The search looked for a density of 5.8 g/cm³, within 0.6 g/cm³, among 10 crystals of space group Pm-3m. Each candidate was calculated in turn in the unnamed code at the LDA level. Each candidate's mean atomic mass had been known before the search and is given here.

```
candidate  mean atomic mass (u)
Se                        78.97
Ta                       180.95
Na3SbH                    38.35
Al                        26.98
Y                         88.91
Os                       190.23
Hg                       200.59
Rb3ClO                    61.57
YB6                       21.97
W                        183.84
```

For crystals of space group Pm-3m, earlier results indicated that the density was mostly higher where the mean atomic mass was higher. This rule guided the search.

First, YB6 was taken, giving a density of 3.9 g/cm³.

Since the value fell short of the target, the next candidate was Na3SbH, with a higher mean atomic mass of 38.35 u. Its result was 3.2 g/cm³.

The result for Na3SbH moved away from the target, against the rule of thumb, so the mean atomic mass was not all that counted. A candidate with a higher mean atomic mass was needed because the result was too low. Rb3ClO, with 61.57 u, gave 3.5 g/cm³.

A candidate with a higher mean atomic mass was needed because the result was too low. Se, with 78.97 u, gave 6.1 g/cm³.

This crystal matched the target of 5.8 g/cm³, and the search was ended after four runs.